**A search among crystals of space group Imma that contain oxygen for a prescribed bulk modulus**

The target is a bulk modulus of 134 GPa, within 3 GPa, among 10 crystals of space group Imma that contain oxygen. The bulk modulus is obtained for one candidate at a time from SevenNet-0 calculations in SevenNet. The formation energy of each candidate is known from earlier calculations and is listed below.

```
candidate  formation energy (eV/atom)
AlCuSnO4                      -1.6643
ScZnGaO4                      -2.3450
ZnCdSnO4                      -1.4116
Zr2CO                         -1.7139
AlGaO3                        -2.3479
AlInCdO4                      -1.9387
MgZnGeO4                      -1.9569
LaLuO3                        -3.5754
MgAl2O4                       -2.9691
ZnCdGeO4                      -1.3689
```

Among crystals of space group Imma that contain oxygen, a higher formation energy has mostly gone with a lower bulk modulus in earlier results, and the search makes use of this.

For AlGaO3, the first candidate, the calculated bulk modulus is 207 GPa.

Since the value is too high, a candidate with a higher formation energy follows, namely ZnCdGeO4 with -1.3689 eV/atom. The calculation gives 132 GPa.

Having reached the target after two runs, the search ends with this crystal.